The aim here is to find the share of Al replaced by Ga at which AlAs (rock salt) attains a density of 6.1 g/cm³, to within 0.1 g/cm³. The answer comes from calculations with PET-OMat-S, run in UPET. Calculations are available only at the following settings: 0, 25, 50, 75 and 100 %.

Starting at 75 % gives a value of 5.8 g/cm³. Because the value is below the target and its trend is not yet known, the next run is placed at 50 %. It gives 5.4 g/cm³. A linear estimate from the two most recent results points to roughly 94 %. The closest setting that can be used is 100 %, and it yields 6.1 g/cm³. This meets the target within the tolerance, and three runs were needed in all.